We seek the biaxial strain in the (0001) plane at which RbKSn2O3 (R-3m) attains a minimum direct gap of 0.950 eV to within 0.004 eV, determining it through LDA (VWN) calculations in FLEUR MaX-R8.1. The structures had been optimised beforehand with PBEsol, a different method from that of the present calculations. Only the settings -1, -0.5, 0, +0.5 and +1 % are accessible to the calculations, which restricts the comparison to these points.

Starting at 0 %, one obtains 0.927 eV.

This value is too low, and since a single run cannot show which direction to take, a second run is made at +0.5 %, giving 0.949 eV.

The result is therefore close enough to the target, and the search concluded after two runs.